There are 11 crystals that contain copper to choose from. We want one whose band gap is 0.450 eV, within 0.080 eV, and we calculate one candidate at a time with mBJ in VASP. The atomic positions and cell shapes had already been relaxed with HSE06. The present calculations start from those structures.

Each candidate comes with a known mean atomic mass, as listed here.

| candidate | structure | mean atomic mass (u) |
|---|---|---|
| Cu2HgSiTe4 | I-42m | 108.3 |
| Cu2SiS3 | Cc | 41.9 |
| YAl2Cu3O6 | C2/m | 35.8 |
| In2CuAgS4 | I-4 | 66.2 |
| MgMnCu4Si2S8 | Pm | 40.4 |
| MgCu2SiS4 | Pmn2_1 | 38.5 |
| CuAgHgSiTe4 | I-4 | 113.8 |
| Mg2ScCuS4 | I-42m | 35.7 |
| Al2CuAuS4 | I-4 | 55.3 |
| AlCuS2 | I-42d | 38.7 |
| MnCu2SiS4 | Pmn2_1 | 42.3 |

For crystals that contain copper, earlier results suggest a pattern. Where the mean atomic mass is higher, the band gap is mostly smaller. We let this guide the search.

1. We start the search with YAl2Cu3O6 and obtain 2.135 eV.
2. That is too high, so next we pick a crystal with a higher mean atomic mass: Cu2HgSiTe4, at 108.3 u. It gives 0.490 eV.

That value is near enough to the target, and we stop here with this crystal.